Screening crystals that contain gallium for a target minimum direct gap

Goal: find which of 13 crystals that contain gallium has a minimum direct gap of 3.1 eV, within 0.1 eV. The minimum direct gap is calculated for one candidate at a time with SCAN in GPAW. Volume per atom of each candidate, from earlier calculations:

| candidate | structure | volume per atom (Å³) |
|---|---|---|
| GaBAsP | Pmm2 | 16.809 |
| NaGaS2 | I-42d | 22.807 |
| Al2GaInSb4 | Cm | 30.138 |
| Al2Ga2SbAs3 | P-4m2 | 24.315 |
| GaAlN2 | P3m1 | 11.060 |
| GaAlN2 | P-4m2 | 11.046 |
| Al2GaInP4 | Cm | 21.611 |
| GaN | rock salt | 9.434 |
| GaAuS2 | I-42d | 21.142 |
| GaP | wurtzite | 20.522 |
| AlGaSbAs | R3m | 25.626 |
| GaAlAs2 | P2/m | 23.393 |
| AgGaS2 | I-42d | 21.560 |

For crystals that contain gallium, earlier calculations found a smaller minimum direct gap mostly where the volume per atom is larger. The next candidate is picked on that basis. A first calculation for GaBAsP gives 0.7 eV. Since the value is too low, GaN is tried next for its smaller volume per atom of 9.434 Å³. It gives 3.1 eV. This is the crystal sought, and the search ends.